At which pressure does the minimum direct gap of CaHfAl2O6 (R32) reach 4.57 eV, to within 0.01 eV? We answer this with r2SCAN calculations in GPAW. Runs are possible only at the following settings: 0, 2.5, 5, 7.5 and 10 GPa.

Starting at 0 GPa, we get 4.53 eV. Starting from an extreme setting gave a value that is too low. That leaves settings on one side only, and the next run, with 2.5 GPa, gives 4.57 eV. The run at 2.5 GPa gives 4.57 eV, which meets the target of 4.57 eV. This took two runs.